Which of these 8 crystals of the Cu3Au type that contain gold has a Fermi velocity of 2.434 ×10⁵ m/s, within 0.300 ×10⁵ m/s? To answer that, the candidates were calculated one at a time with r2SCAN in GPAW 26.7.0. Here is the mean nearest-neighbour distance of each candidate, taken from earlier calculations:

| candidate | mean nearest-neighbour distance (Å) |
|---|---|
| Ti3Au | 2.869 |
| Ni3Au | 2.600 |
| Au3Pd | 2.892 |
| InAu3 | 2.971 |
| AgAu3 | 2.923 |
| AuPt3 | 2.827 |
| LiAu3 | 2.863 |
| V3Au | 2.734 |

Among crystals of the Cu3Au type that contain gold, a larger mean nearest-neighbour distance has mostly gone with a higher Fermi velocity in earlier results. I used that to guide the choice.

I started with AgAu3, which gives 10.782 ×10⁵ m/s.

This is more than the target, which points toward a smaller mean nearest-neighbour distance. V3Au, with 2.734 Å, gives 2.626 ×10⁵ m/s.

This is close enough to the target of 2.434 ×10⁵ m/s, so the search ends here, after two runs.